For Li2O (antifluorite), the task is to find the biaxial strain in the (111) plane at which the density comes to 2.174 g/cm³, give or take 0.007 g/cm³. The runs were done with PBE+D3(BJ) in Quantum ESPRESSO 7.5. One thing to be aware of is that the setting cannot be varied freely. Runs are possible at -2, -1, 0, +1 and +2 % and at no other values.

A first run at 0 % gives 2.141 g/cm³. The current result is too low, and stretching a crystal usually lowers its density. Putting those two together, the next setting to try was -2 %. It gave 2.208 g/cm³. The last two points, joined by a straight line, hit the target at about -1.0 %. The nearest setting to that is -1 %, which comes out at 2.175 g/cm³. Since this is within the tolerance, the search is finished, with three runs in total.